Problem: which of 10 crystals of space group Cmc2_1 has a mean nearest-neighbour distance of 2.032 Å, within 0.020 Å? The mean nearest-neighbour distance is calculated with PET-OMAD-S in UPET, one candidate at a time. The candidates, with their known mean atomic mass:

| candidate | mean atomic mass (u) |
|---|---|
| Ga2InP3 | 57.9 |
| Ag2SiSe3 | 80.1 |
| LaTaO4 | 64.0 |
| Zn3TeS2 | 64.6 |
| Al2O3 | 20.4 |
| RbKS3 | 44.1 |
| Ga3AsN2 | 52.0 |
| Ga2InN3 | 49.4 |
| Al3PN2 | 23.3 |
| Ga2InAs3 | 79.8 |

Earlier results for crystals of space group Cmc2_1 show that those with a higher mean atomic mass mostly have a larger mean nearest-neighbour distance. This guides the choice of the next candidate. We start with Ga2InN3. The result is 1.983 Å. The last result is too low, so the next candidate has a higher mean atomic mass: Ga3AsN2, with 52.0 u. It gives 2.047 Å. The result is within the tolerance, so this is the crystal that was looked for.